This work finds, by PBE calculations with GPAW 26.7.0, the biaxial strain in the (111) plane for which the mean nearest-neighbour distance of Ge (diamond) equals 2.4823 Å to within 0.0020 Å. Runs are available at -2, -1, 0, +1 and +2 % and at no intermediate values.

The first run, at 0 %, gives 2.4973 Å. The value so far is too high. Since stretching a crystal usually moves its atoms apart, the next run uses -2 % and gives 2.4643 Å.

From a straight line through the two latest results, the target lies near -0.9 %. We use -1 %, the closest setting, and obtain 2.4811 Å. Agreement with the target of 2.4823 Å is within the tolerance, which concludes the search after three runs.